# Searching crystals that contain lutetium for a given basal-plane product of resistivity and mean free path

Question: which of 11 crystals that contain lutetium has a basal-plane product of resistivity and mean free path of 9.36 ×10⁻¹⁶ Ω m², within 0.40 ×10⁻¹⁶ Ω m²? The basal-plane product of resistivity and mean free path is calculated with PBEsol in VASP, one candidate at a time. Earlier calculations give the volume per atom of each candidate:

\begin{tabular}{lr}
\hline
candidate & volume per atom (Å³) \\
\hline
Lu2Y2O (P4/mmm) & 22.25 \\
LuIr2Si2 (I4/mmm) & 15.86 \\
LuAg2 (I4/mmm) & 19.53 \\
LuFe2Si2 (I4/mmm) & 14.04 \\
LuC2 (I4/mmm) & 12.37 \\
LuZrN2 (R-3m) & 12.31 \\
LuFe2B2C (I4/mmm) & 10.46 \\
LuAuGe (P6\_3mc) & 19.47 \\
LuAu2 (I4/mmm) & 19.29 \\
LuB2 (P6/mmm) & 10.91 \\
LuNi2SiB2 (I4/mmm) & 12.30 \\
\hline
\end{tabular}

Guide: among crystals that contain lutetium, earlier results link a larger volume per atom with a larger basal-plane product of resistivity and mean free path in most cases. Starting with LuC2, the calculation gives 10.81 ×10⁻¹⁶ Ω m². The result is above the target. A smaller volume per atom is needed, so LuNi2SiB2 (12.30 Å³) comes next and gives 12.81 ×10⁻¹⁶ Ω m². LuNi2SiB2 moved the result away from the target, against the rule of thumb. So volume per atom is not all that counts. The search continues. To lower the result, the next crystal has a smaller volume per atom: LuB2, 10.91 Å³, giving 9.42 ×10⁻¹⁶ Ω m². This matches the target of 9.36 ×10⁻¹⁶ Ω m², so this crystal is the one sought. The search ends after three runs.